### Finding the biaxial strain in its plane that gives CdPSe3 (single layer) the wanted ionisation energy

Problem: at which biaxial strain in its plane does the ionisation energy of CdPSe3 (single layer) reach 6.22 eV, to within 0.01 eV? We answer this with HSE06@PBE calculations in GPAW. Keep in mind that the geometries come from a PBEsol relaxation carried out beforehand. Keep in mind that calculations are available only at 0, +1, +2 and +4 %, so the answer has to be one of these settings.

Starting at +4 %, we find 6.31 eV. Result of the first run, at an extreme setting: too high. Settings on one side are therefore excluded, and +1 % is run next. It gives 6.18 eV. A linear estimate from the last two points puts the target near +1.9 %. We take the closest setting, +2 %, and obtain 6.22 eV. That is close enough to the target of 6.22 eV, and the search ends after three runs.

All runs discussed so far are collected below in the order in which they were made.

| strain (%) | ionisation energy (eV) |
|---|---|
| 4 | 6.31 |
| 1 | 6.18 |
| 2 | 6.22 |